### Candidates from films with (110) faces for a required surface energy

Aim: among 14 films with (110) faces, find one with a surface energy of 0.524 J/m² (tolerance 0.090 J/m²). Each candidate is calculated in turn with LDA, using VASP 6.6.1. Table of mean nearest-neighbour distances for the candidates, taken from earlier calculations:

\begin{tabular}{lrrr}
\hline
candidate & crystal structure & film & mean nearest-neighbour distance (Å) \\
\hline
InCdAg(110) & Fmmm & 9.3 Å & 2.789 \\
LuPtBi(110) & half-Heusler & 9.2 Å & 2.744 \\
Li2AgSn(110) & Heusler & 8.9 Å & 2.785 \\
Nb(110) & bcc & 6.9 Å & 2.770 \\
In2CoNi(110) & P4/mmm & 6.5 Å & 2.590 \\
HfTiN2(110) & P4/mmm & 4.3 Å & 2.089 \\
WSi2(110) & I4/mmm & 6.8 Å & 2.520 \\
Fe2CoNi(110) & Pmmm & 7.9 Å & 2.394 \\
RbBr(110) & CsCl type & 5.6 Å & 3.379 \\
Cu(110) & fcc & 5.0 Å & 2.420 \\
PbSe(110) & rock salt & 17.4 Å & 2.880 \\
GaPO4(110) & C222\_1 & 9.7 Å & 1.586 \\
RhSb3(110) & Im-3 & 3.3 Å & 2.480 \\
Sb4Te5Se(110) & C2/m & 7.1 Å & 2.768 \\
\hline
\end{tabular}

For films with (110) faces, a larger mean nearest-neighbour distance has mostly gone with a lower surface energy in earlier results. This guides the choice here. The first crystal calculated is LuPtBi(110), giving 1.288 J/m². Since the last result is too high, tried RbBr(110) (a larger mean nearest-neighbour distance, 3.379 Å) and got 0.230 J/m². That is below the target. Moved to a smaller mean nearest-neighbour distance with PbSe(110), at 2.880 Å. Result: 0.513 J/m². This is the crystal sought (target 0.524 J/m²). Search stopped after three runs.